**WMoSe2S2 (Pm): finding the share of S replaced by Te that gives a chosen lattice parameter c**

We seek the share of S replaced by Te at which the lattice parameter c of WMoSe2S2 (Pm) comes to 13.797 Å, within 0.050 Å. Each run is a calculation with r2SCAN+D3(BJ) in VASP 6.6.1. Runs are possible at 0, 25, 50, 75 and 100 % and at no other setting.

The first run, at 0 %, gives 12.784 Å. With the first run at the edge of the range and its value too low, one side of the range is closed. The next run is at 50 %. Its value is 13.263 Å. The direction was right, but the step was too short. At 100 %, further along, the value is 13.782 Å. The tolerance is satisfied. The search therefore ends.